For ZrC (rock salt) I look for the share of Zr replaced by Ta that brings the lattice parameter a to 4.493 Å within 0.010 Å. The runs are PBEsol calculations done in VASP. For this question I am restricted to runs at 0, 25, 50, 75 and 100 %.

The run at 100 % comes first and gives 4.443 Å. I began at an extreme setting, and the value came out too low. That leaves the settings on a single side, and of these I take 50 % next. The result is 4.547 Å. The linear estimate through the last two points is 76 %. Taking the nearest available setting, 75 %, I obtain 4.493 Å. With this value inside the tolerance, the search is complete after three runs.

Below, in order of execution, are all the runs covered in this entry.

| share replaced (%) | a (Å) |
|---|---|
| 100 | 4.443 |
| 50 | 4.547 |
| 75 | 4.493 |